# Selecting from crystals of space group Cmmm on the basis of density

The aim is to identify, from 13 crystals of space group Cmmm, a crystal whose density equals 11.0 g/cm³ with a tolerance of 0.3 g/cm³. Candidates are calculated one after another with MACE-MPA-0 in MACE 0.3.16. Each candidate is listed below together with its mean atomic mass, which is known beforehand.

<table>
<tr><th>candidate</th><th>mean atomic mass (u)</th></tr>
<tr><td>La3ScAl2O9</td><td>44.0</td></tr>
<tr><td>Co2WMo</td><td>99.4</td></tr>
<tr><td>FeSbS4</td><td>51.0</td></tr>
<tr><td>TaVCo6</td><td>73.2</td></tr>
<tr><td>TaAl8CuRh2</td><td>55.5</td></tr>
<tr><td>Mn2Co2N</td><td>48.3</td></tr>
<tr><td>Sc5InN6</td><td>35.3</td></tr>
<tr><td>CoNi4Si5</td><td>43.4</td></tr>
<tr><td>YTaO4</td><td>55.6</td></tr>
<tr><td>Al4CoPtIr2</td><td>93.3</td></tr>
<tr><td>Mg3HgO4</td><td>42.2</td></tr>
<tr><td>Al8CoCuRh2</td><td>45.3</td></tr>
<tr><td>Sb2O5</td><td>46.2</td></tr>
</table>

Earlier results for crystals of space group Cmmm indicate that those with a higher mean atomic mass mostly also have a higher density, and this trend guides the choice of candidates.

Al8CoCuRh2 is calculated first and gives 4.6 g/cm³. Since the result lies below the target, the next candidate should have a higher mean atomic mass. The choice is Co2WMo (99.4 u), giving 12.7 g/cm³. A straight line through the last two results places the target at a mean atomic mass of about 88.0 u. Of the remaining candidates, Al4CoPtIr2 (93.3 u) comes closest and gives 11.5 g/cm³. Since the result lies above the target, the next candidate should have a lower mean atomic mass. The choice is TaVCo6 (73.2 u), giving 10.3 g/cm³. On the basis of the results obtained and the rule guiding the search, the sought crystal is expected to have a mean atomic mass between 73.2 u and 93.3 u. None of the remaining untested candidates falls within this interval, and the search therefore ends without a match after four runs. The closest result was obtained for Al4CoPtIr2, at 11.5 g/cm³.